# Searching crystals that contain aluminium for a wanted minimum direct gap

Task: which of 14 crystals that contain aluminium has a minimum direct gap of 4.697 eV, within 0.100 eV? We calculate the minimum direct gap with PBE in Quantum ESPRESSO, one candidate at a time. The structures used here come from an earlier relaxation with LDA, which is another method.

Each candidate has a known mean atomic mass. You find it in the following table.

```
candidate           mean atomic mass (u)
LaAlO3 (R-3c)                         43
Sc2AlInN4 (P2/m)                      36
Al3InN4 (Pm-3m)                       31
YScAlN3 (P3m1)                        34
AlGa2InO6 (R3)                        38
Ca2TaAlO6 (P4/mmm)                    38
AlIn6P7 (I-4m2)                       67
ScAlInN3 (P3m1)                       38
ScAlN2 (P-6m2)                        25
AlGaSbAs (R3m)                        73
ScAlN2 (R-3m)                         25
TaAlSn2O6 (P4/mmm)                    54
ScAlO3 (R-3)                          24
TaAlPb2O6 (P4/mmm)                    72
```

Earlier results for crystals that contain aluminium show a pattern. Those with a higher mean atomic mass mostly have a smaller minimum direct gap. This guides our choice.

We start with Ca2TaAlO6. Its minimum direct gap comes out as 2.412 eV. The result is too low, so we go to a lower mean atomic mass. The next candidate is ScAlO3 (mean atomic mass 24 u). We get 4.721 eV. So this crystal is the one we wanted. We stop.